The question taken up next concerns ScN (rock salt): which share of Sc replaced by Y gives it a lattice parameter a of 4.8267 Å, to within 0.0200 Å? It is settled by calculations with PBE in VASP 6.6.1. Calculations are available at 0, 25, 50, 75 and 100 % and at no other settings.

The search opens with a run at 0 %, which gives 4.5178 Å. Since the first run sat at a limit of the range and undershot, the remaining candidates all lie on one side. Of these, 50 % comes next, with a result of 4.7315 Å. Drawing a straight line through the two latest points, one expects the target at roughly 72 %. At 75 %, the nearest setting available, the calculation gives 4.8222 Å. That is close enough to the target of 4.8267 Å, so no further run is needed.

Each of the runs discussed so far appears in the table that follows, arranged in order of execution.

| share replaced (%) | a (Å) |
|---|---|
| 0 | 4.5178 |
| 50 | 4.7315 |
| 75 | 4.8222 |